Finding the strain along [110] under uniaxial stress that gives AlNi (CsCl type) a chosen volume per atom

At which strain along [110] under uniaxial stress does the volume per atom of AlNi (CsCl type) reach 11.827 Å³, within 0.006 Å³? Calculations with HSE06 in the unnamed code answer this. Calculations can be run only at the settings -2, -1, 0, +1 and +2 %, so the answer has to be taken from among these values.

The first run, at 0 %, gives 11.780 Å³.

Here the value is too low, and stretching a crystal usually gives it more volume. This points to +2 % as the next setting, which yields 11.839 Å³.

The runs at 0 % and +2 % bracket the target. The next run, at +1 %, gives 11.825 Å³.

The target, 11.827 Å³, is reached within the tolerance, so the search ends.